Finding the biaxial strain in the (0001) plane that gives MgZnGe2O6 (R3) a chosen strain normal to the plane

The target is a strain normal to the plane of 1.2 % for MgZnGe2O6 (R3), within 0.1 %. The setting to vary is the biaxial strain in the (0001) plane. Each run uses rigid-ion Morse in LAMMPS 22 Jul 2025. Only the following settings can be computed: -2, -1, +1 and +2 %.

First run: at +1 %, the value is −0.6 %. The value so far is too low. We know that a crystal that is stretched in a plane usually gets thinner across it. The next setting is therefore −1 %. It gives 0.6 %. A straight line through the last two runs reaches the target at about −2.0 %. The nearest available setting is −2 %. It gives 1.2 %. That lies within the tolerance. The search took three runs.